Target: a minimum direct gap of 4.267 eV for Si3N4 (P6_3/m), within 0.020 eV. The biaxial strain in the (0001) plane is varied, and each run is calculated with RPBE in VASP. Structural relaxation preceded these calculations and was done with PBEsol. Only the settings -2.4, -1.6, -0.8 and 0 % are accessible to the calculations.

At -0.8 %, the first run yields 4.527 eV. This lies above the target. To find the direction, a second run is made at 0 %, which gives 4.598 eV. The direction was wrong. A run on the other side, at -1.6 %, gives 4.415 eV. The last two runs, joined by a straight line, point to about -2.89 %. The nearest setting, -2.4 %, gives 4.280 eV. The result is within tolerance, which ends the search after four runs.